Using LAK in VASP 6.6.1, I compute the band gap of one candidate after another among 11 crystals that contain gallium until one is at 3.04 eV to within 0.10 eV. The structures are not relaxed at this level. I took them from a PBEsol relaxation done beforehand. Candidates with their mean atomic mass, known in advance:

\begin{tabular}{lr}
\hline
candidate & mean atomic mass (u) \\
\hline
GaAlSb2 (R-3m) & 85.1 \\
AlGa3Sb4 (R3m) & 90.4 \\
Al3Ga3In2N8 (Pm) & 39.5 \\
GaIn3P4 (Pmmm) & 67.3 \\
Ti3Ga (P6\_3/mmc) & 53.3 \\
GaInAg2Te4 (I-4) & 113.8 \\
ScGaO3 (R32) & 32.5 \\
Sc4GaN5 (R-3m) & 32.0 \\
Ga2Ag2Te3Se (Fmm2) & 102.1 \\
Ga2PN (P3m1) & 46.1 \\
Al4Ga3InN8 (Pm) & 34.0 \\
\hline
\end{tabular}

Previous results for crystals that contain gallium link a higher mean atomic mass with a smaller band gap in most cases, and I choose the next candidate with that in mind. The first candidate is Al3Ga3In2N8, and its band gap comes out as 1.85 eV. That is too low, so next is a crystal with a lower mean atomic mass: ScGaO3, at 32.5 u. It gives 4.89 eV. The last two results point, along a straight line, to a mean atomic mass near 36.8 u. I ran Al4Ga3InN8, whose mean atomic mass is 34.0 u, and got 3.06 eV. That matches 3.04 eV within tolerance, so I have my crystal.